**Finding the biaxial strain in the (100) plane that gives Si2GeO6 (C222) a chosen band gap**

The aim is to set the biaxial strain in the (100) plane so that Si2GeO6 (C222) reaches a band gap of 4.1 eV, to within 0.1 eV. Calculations with PBEsol in GPAW are used for this. The available settings are -1.2, 0, +1.2 and +2.4 %. No others can be run.

The first run is at 0 %. It gives 4.4 eV. The value is above the target. To find out which way to move, we add a run at +1.2 %. This gives 4.3 eV. The change was in the right direction but too small. At +2.4 %, further along, we get 4.1 eV. This is within the tolerance, so the search ends.